The question is which of 14 crystals that contain zirconium reaches a mean nearest-neighbour distance of 2.4329 Å, within 0.0400 Å. I compute the candidates one by one with PET-MAD-S 1.6 in UPET 0.3.1.

I already have the mean atomic mass for every candidate, as listed here.

| candidate | structure | mean atomic mass (u) |
|---|---|---|
| Zr3CN | R-3 | 59.9 |
| ZrV2N3 | P-3m1 | 39.2 |
| Zr4SiN3 | P2/m | 54.4 |
| Zr5HfCN5 | Cm | 59.7 |
| ZrPtSi | Pnma | 104.8 |
| SrZrSb2 | R-3m | 105.6 |
| Zr2TiGeO8 | I-4 | 35.9 |
| Zr2CS | P6_3/mmc | 56.6 |
| ZrTiO4 | P2/c | 33.8 |
| ZrNbMo2 | P2/m | 94.0 |
| Zr2HfTi2NbN6 | Amm2 | 52.8 |
| Ba3ZrTi2O9 | Cmm2 | 49.5 |
| ZrHf2PC | R3m | 98.2 |
| ScZr3 | Cu3Au type | 79.7 |

I chose candidates with this in mind: among crystals that contain zirconium, earlier results show that the mean nearest-neighbour distance is mostly larger where the mean atomic mass is higher.

1. The first candidate is Zr2TiGeO8, with a mean nearest-neighbour distance of 1.8670 Å.
2. The result is too low. I move to a higher mean atomic mass and try ScZr3 (79.7 u), which gives 3.2249 Å.
3. A linear estimate from the last two results points to a mean atomic mass near 54.2 u. The closest remaining candidate is Zr4SiN3, at 54.4 u, which gives 2.3098 Å.
4. From a straight line through the last two points, the target should lie at a mean atomic mass of about 57.8 u. Among the remaining crystals, Zr2CS at 56.6 u is closest. It gives 2.4196 Å.

This crystal meets the target of 2.4329 Å, which ends the search.